On the pressure required for a given lattice parameter c in SnPb (I-4m2)

The aim is to find the pressure at which SnPb (I-4m2) has a lattice parameter c of 3.3016 Å, to within 0.0040 Å. Calculations were carried out with PBE in GPAW 26.7.0. Only the following settings can be computed: 0, 1, 2 and 4 GPa.

Starting at 1 GPa, the calculation returns 3.2742 Å. So far the value is too low. It is known that pressure usually shortens the lattice parameters. The search therefore continues with 0 GPa, and the result is 3.2991 Å. This result is close enough to the target, within the stated tolerance, and the search ends at this point.